## Adjusting the share of In replaced by Ga to obtain a given lattice parameter a in InAs (zinc blende)

This section describes how I searched for the share of In replaced by Ga at which the lattice parameter a of InAs (zinc blende) equals 5.872 Å within 0.020 Å, with calculations at the r2SCAN+D4 level in the unnamed code. Only 0, 25, 50, 75 and 100 % can be used as settings.

Starting at 75 %, I obtain 5.756 Å. The first result lies below the target. To find out which way to go, I made a second run at 25 % and obtained 5.976 Å. A linear estimate from the last two points gives about 49 %, so I chose the nearest available setting, 50 %. This yields 5.866 Å. This is within the tolerance of the target, so I stopped the search here.

The following table gives the complete sequence of runs described above.

```
share replaced (%)  a (Å)
75                  5.756
25                  5.976
50                  5.866
```